Screening europium-doped crystals for a given change in volume per atom

The question is which of 10 europium-doped crystals has a change in volume per atom of −1.786 %, within 0.080 %. The change in volume per atom was calculated for one candidate at a time, with PBEsol in the unnamed plane-wave code. The table below gives the distance to the site's neighbours of the candidates, taken from earlier calculations.

| candidate | crystal structure | defect | mean distance to neighbours (Å) |
|---|---|---|---|
| LaAlO3 | R-3c | Eu-doped, cell of 40 atoms | 2.6582 |
| Al3Ga2InN6 | Cm | Eu-doped, cell of 48 atoms | 2.2274 |
| SrHfP2 | R-3m | Eu-doped, cell of 28 atoms | 2.9145 |
| GaN | wurtzite | Eu-doped, cell of 36 atoms | 2.2226 |
| BaLa2MnS5 | I4/mcm | Eu-doped, cell of 36 atoms | 2.9804 |
| La2O3 | P-3m1 | Eu-doped, cell of 45 atoms | 2.4445 |
| K4ZnP2 | R-3m | Eu-doped, cell of 28 atoms | 3.5513 |
| La3NbO7 | Pnma | Eu-doped, cell of 44 atoms | 2.3684 |
| La2SeO2 | P-3m1 | Eu-doped, cell of 30 atoms | 2.3732 |
| K2MgH4 | I4/mmm | Eu-doped, +3.6% biaxial strain in the (001) plane, cell of 63 atoms | 2.5348 |

Earlier results for europium-doped crystals show that those with a larger distance to the site's neighbours mostly have a smaller change in volume per atom, and this is used to guide the choice of candidates.

The calculation for Eu-doped K2MgH4, the first candidate, gives −0.199 %. That is too high, so the next candidate should have a larger distance to the site's neighbours: Eu-doped BaLa2MnS5, at 2.9804 Å. It gave −0.567 %. Since the result is above the target, I chose a crystal with a larger distance to the site's neighbours, namely Eu-doped K4ZnP2 (3.5513 Å), which gave −1.826 %. With this result, the crystal sought has been found, after three runs.